# Crystals that contain tungsten: crystal with a given formation energy

We seek, among 14 crystals that contain tungsten, one whose formation energy is 0.0870 eV/atom within 0.0200 eV/atom, calculating the formation energy of one candidate at a time with PET-OMat-S in UPET 0.3.1. For each candidate, the mean nearest-neighbour distance is already available from earlier calculations:

| candidate | structure | mean nearest-neighbour distance (Å) |
|---|---|---|
| Nb2NiWMo4 | P4/mmm | 2.7394 |
| Ag5W3 | Im-3m | 2.8030 |
| GaW3N | Pm-3m | 2.2319 |
| W3Mo2N5 | Amm2 | 2.1876 |
| NbPdW2Si5 | Cm | 2.6111 |
| PtWSi | Pnma | 2.4047 |
| Pt6WMo2 | C2/m | 2.7509 |
| TiWSi2Ge2 | Amm2 | 2.6700 |
| HfCrWN3 | P3m1 | 2.1410 |
| NbW4 | R-3m | 2.7644 |
| ZrVWC2 | R3m | 2.1440 |
| WS3 | P6/mmm | 2.3461 |
| W3Mo5 | Cmm2 | 2.7403 |
| TiW | CsCl type | 2.7524 |

For crystals that contain tungsten, earlier results indicate that mean nearest-neighbour distance and formation energy mostly rise together: a larger mean nearest-neighbour distance usually means a higher formation energy. The next candidate is picked on this basis.

First, W3Mo2N5. Result: −0.2935 eV/atom.

Below the target, so the choice moves to a larger mean nearest-neighbour distance. PtWSi (2.4047 Å) gives −0.2820 eV/atom.

Too low. Next candidate, larger in mean nearest-neighbour distance: NbPdW2Si5 (2.6111 Å), with −0.2473 eV/atom.

Too low, so a crystal with a larger mean nearest-neighbour distance is next: Ag5W3, with mean nearest-neighbour distance 2.8030 Å. It gives 1.0332 eV/atom.

The linear estimate for the mean nearest-neighbour distance is about 2.6612 Å, and of the remaining candidates TiWSi2Ge2 comes nearest, with 2.6700 Å. It gives −0.2178 eV/atom.

The last two results, joined by a straight line, place the target near a mean nearest-neighbour distance of 2.7024 Å. Nb2NiWMo4, with 2.7394 Å, comes nearest and gives 0.0744 eV/atom.

The target is 0.0870 eV/atom, and this crystal meets it. Total: six runs.